Among 11 crystals of space group I4/mmm, we want one with a mean nearest-neighbour distance of 2.1521 Å, accepting a deviation of up to 0.0300 Å. The candidates are run one by one with SevenNet-0 in SevenNet. The following table lists the mean atomic mass of each candidate, known before the search.

```
candidate      mean atomic mass (u)
La2TeS2                          94
Sc3Al2N5                         26
BaFe2P2                          62
K2LaScNb4O12                     41
Ta2CuRh                         132
Mg4CuS5                          32
SrFe2As2                         70
InAg3                           110
Cs2NaAuCl6                       70
ZrCo2Si2                         53
Ba4Zr2SnPbO12                    62
```

Earlier results for crystals of space group I4/mmm show that those with a higher mean atomic mass mostly have a larger mean nearest-neighbour distance. We use this to guide the choice of candidates.

Our first calculation was for SrFe2As2. Its mean nearest-neighbour distance is 2.5135 Å.

That is too high, so the next candidate should have a lower mean atomic mass. We chose Mg4CuS5, whose mean atomic mass is 32 u, and it gives 2.5384 Å.

This is a step away from the target. Mg4CuS5 does not follow the rule of thumb, so the mean atomic mass cannot be the whole story. Since the value is too high, we picked Sc3Al2N5, which has a lower mean atomic mass of 26 u. The result is 2.1360 Å.

This crystal meets the target within the tolerance, so no further candidates were needed after three runs.